# Search among films with (0001) faces for a target work function

This search looks among 9 films with (0001) faces for a work function of 3.2 eV, within 0.1 eV, calculating one candidate at a time with r2SCAN in the unnamed plane-wave code. For the candidates, earlier calculations provide the mean nearest-neighbour distance listed here.

```
candidate,crystal structure,film,mean nearest-neighbour distance (Å)
Ti(0001),hcp,11.5 Å,2.7751
BaMo3Te3(0001),P6_3/m,11.4 Å,2.8174
Co3Rh2(0001),–,"10 Å, Rh at the surface",2.4518
Hf5Sn6Pb4(0001),–,"13 Å, Pb at the surface",2.9453
Ti3Ga(0001),P6_3/mmc,16.1 Å,2.7834
Ni3S2(0001),R32,4.8 Å,2.1782
Cu3Sn(0001),P6_3/mmc,6.4 Å,2.6177
Nb3S4(0001),P6_3/m,8.4 Å,2.4259
MoPb2(0001),P6_222,5.0 Å,2.7793
```

The choice is guided by earlier results for films with (0001) faces: those with a larger mean nearest-neighbour distance mostly have a smaller work function.

Nb3S4(0001) is the first candidate. Its work function is 4.4 eV. Too high. Next comes BaMo3Te3(0001), whose mean nearest-neighbour distance is larger at 2.8174 Å, and it gives 3.3 eV. This is within the tolerance of the target, so this crystal is the one sought.